# Among crystals of three elements, a crystal with the wanted exciton binding energy

We want to find which of 12 crystals of three elements has an exciton binding energy of 0.496 eV, within 0.080 eV. We calculate the exciton binding energy for one candidate at a time with HSE06+BSE in VASP 6.6.1. The crystal structures come from an earlier relaxation with HSE06.

The following table shows the refractive index at 589 nm with excitons of the candidates, which earlier calculations provide.

| candidate | refractive index at 589 nm, with excitons |
|---|---|
| MnWO4 (P2/c) | 2.433 |
| ZrSiO4 (F-43m) | 1.619 |
| SnSiO4 (P6_3) | 1.600 |
| Ag2MoO4 (spinel) | 2.236 |
| AsNO (I2_12_12_1) | 2.029 |
| BaGeF6 (R-3m) | 1.562 |
| SrHfO3 (I4/mcm) | 2.132 |
| K2CO3 (P6_3/mcm) | 1.626 |
| Li6I3N (P-3m1) | 2.414 |
| Na2CO3 (P6_3/mcm) | 1.610 |
| SnSiO4 (I-4) | 1.643 |
| HfSiO4 (F-43m) | 1.589 |

The choice follows a trend from earlier results. In crystals of three elements, the exciton binding energy is mostly smaller when the refractive index at 589 nm with excitons is higher.

The search opens with Na2CO3, which gives 3.488 eV. Because the result is too high, we move to a higher refractive index at 589 nm with excitons and choose MnWO4 (2.433). Its result is 0.412 eV. We fit a straight line to the last two results and obtain a refractive index at 589 nm with excitons of about 2.411 for the target. The closest remaining candidate, Li6I3N with 2.414, gives 0.508 eV. That is close enough to 0.496 eV, and the search ends with this crystal.